**Finding the strain along [1-100] under uniaxial stress at which PtRu3 (R-3m) has the required mean nearest-neighbour distance**

Calculations with PBEsol in VASP 6.6.1 serve to determine the strain along [1-100] under uniaxial stress at which PtRu3 (R-3m) reaches a mean nearest-neighbour distance of 2.605 Å, within 0.002 Å. Calculations can be carried out only at the following settings: -4.5, -3, -1.5 and 0 %.

Starting at 0 %, the result is 2.645 Å.

Because stretching a crystal usually moves its atoms apart, a value that is too high indicates which side to search next. The choice is -3 %, giving 2.627 Å.

A run further on, at -4.5 %, follows because the last step went the right way but stopped short. It gives 2.606 Å.

This is within the tolerance of the target, and the search ends.